Dependence of the density of In2SeS (R3m) on share of S replaced by Te

Calculations with PBE+D3(BJ) in VASP are used to find the share of S replaced by Te at which In2SeS (R3m) has a density of 5.535 g/cm³, within 0.040 g/cm³. Calculations can be carried out at 0, 33.3, 66.7 and 100 % and at no other settings.

At 33.3 %, a value of 5.259 g/cm³ is obtained in the first run. A second run at 0 % is needed, because the first value is too low and one run gives no direction. It yields 5.107 g/cm³.

From a straight line through the two most recent results, the target is expected near 94 %. At 100 %, the closest available setting, 5.615 g/cm³ is obtained. Since the target falls between the values at 33.3 % and 100 %, the next run is made at 66.7 %, between them. It gives 5.434 g/cm³. 5.535 g/cm³ is bracketed by the results for 66.7 % and 100 %, two neighbouring settings, but neither result is within the tolerance, so no setting is found. The nearest result, 5.615 g/cm³, was obtained for 100 %. Interpolation along a straight line between the two gives about 85 %.

The runs are summarized in the following table in order of execution.

| share replaced (%) | density (g/cm³) |
|---|---|
| 33.3 | 5.259 |
| 0 | 5.107 |
| 100 | 5.615 |
| 66.7 | 5.434 |